We ask at which strain along the line at right angles to a shortest lattice vector under uniaxial stress the film height of BiSbTe3 (single layer) reaches 7.487 Å, within 0.005 Å, and answer this with PBEsol calculations in VASP 6.6.1. Runs are available at -1.5, -0.75, 0, +0.75 and +1.5 % and at no other settings.

Our first calculation was done at 0 %. It yields 7.466 Å. This is too low, and a single run does not tell us which way to go, so we made a second run at +1.5 %. It gives 7.418 Å. The linear estimate based on the last two runs is about -0.66 %. Running at -0.75 %, the nearest setting on offer, gives 7.490 Å. This meets the target of 7.487 Å within the tolerance, which concludes the search.